Here we search for the biaxial strain in the (010) plane that brings the density of Ca3MgF8 (Cmmm) to 3.416 g/cm³, to within 0.007 g/cm³. Each trial is a calculation with PBEsol in SIESTA. Only -3, -2, -1 and 0 % are available as settings for the runs, and any answer must be chosen from among them.

To get started, we calculate at 0 % and obtain 3.270 g/cm³. With a value that is too low, we can use what physics tells us to pick the next setting. In this case stretching a crystal usually lowers its density, which points toward −1 %, and that setting gives 3.319 g/cm³. A linear estimate from the last two runs points to roughly −3.0 %. The nearest setting we can use is −3 %, which gives 3.418 g/cm³. With 3.418 g/cm³ at −3 %, we have reached the target of 3.416 g/cm³. The search took three runs.

All the runs from this walk-through are gathered in the next table, listed from first to last.

```
strain (%)	density (g/cm³)
0	3.270
-1	3.319
-3	3.418
```